The band gap of GaAs (zinc blende) is to be brought to 1.38 eV, with a tolerance of 0.02 eV, by varying the shear strain between [001] and [110]. All values are obtained from N12-SX calculations in VASP 6.6.1. The settings at which a calculation may be performed are restricted to 0, +2.25, +4.5 and +6.75 %.

First, the calculation is carried out at +6.75 %. The result is 1.05 eV. The first run was made at the extreme setting, and the value obtained is too low. Only settings on one side remain, so +4.5 % is taken next. It gives 1.18 eV.

A straight-line estimate from the last two runs gives approximately +1.0 %. The nearest possible setting, 0 %, is taken, and a value of 1.38 eV results. The target of 1.38 eV is thus met within the tolerance, and the search is complete after three runs.

In the table that follows, the runs are reproduced in the sequence in which they were carried out.

```
strain (%),band gap (eV)
6.75,1.05
4.5,1.18
0,1.38
```